### Crystals of space group P4/mmm that contain oxygen: a search by elastic constant C33

I look among 12 crystals of space group P4/mmm that contain oxygen for one with an elastic constant C33 of 243.41 GPa, within 9.00 GPa. Each candidate is calculated separately with MACE-MPA-0 in MACE 0.3.16. Earlier calculations give the formation energy for each candidate, as listed here.

| candidate | formation energy (eV/atom) |
|---|---|
| Ba3CaAs2O | -1.320 |
| Ca2ZrHfO6 | -3.313 |
| PdGeO2 | -0.481 |
| YCd4SbS2O2 | -0.846 |
| BaCaHg2O4 | -1.517 |
| SrGe2PbO6 | -1.895 |
| NbGaPb2O6 | -1.953 |
| TiRuPb2O6 | -1.755 |
| CuPbO2 | -0.860 |
| BaCaCd2O4 | -1.834 |
| CaNb2PbO6 | -2.455 |
| BaCaTa2O6 | -2.957 |

Among crystals of space group P4/mmm that contain oxygen, earlier results show that a higher formation energy mostly comes with a lower elastic constant C33. So I use the formation energy to decide which candidate to try. My first calculation is for BaCaHg2O4, which gives 118.01 GPa. This is too low, so I take a crystal with a lower formation energy next: CaNb2PbO6, whose formation energy is -2.455 eV/atom. It gives 293.43 GPa. A straight line through the last two results puts the target at a formation energy of about -2.188 eV/atom. Of the candidates left, NbGaPb2O6 comes nearest (-1.953 eV/atom), and it gives 235.79 GPa. That fits 243.41 GPa within the tolerance, and the search ends after three runs.